Here we want to know what pressure brings the maximum zone-centre phonon frequency without LO shift of Mg2SeS (P3m1) to 340.44 cm⁻¹, within a tolerance of 2.00 cm⁻¹. Each step is a calculation with PBE using VASP. Keep in mind that runs can only be done at the following settings: 0, 1, 2 and 4 GPa.

Starting at 0 GPa, the result is 323.20 cm⁻¹. The first run already used a setting at the end of the range, and its value came out too low. That leaves only the settings on one side of it, so the next run uses 2 GPa. It gives 341.13 cm⁻¹.

We are now within the tolerance, which ends the search after two runs. For a finer answer, interpolation between the runs puts exactly 340.44 cm⁻¹ at roughly 1.92 GPa.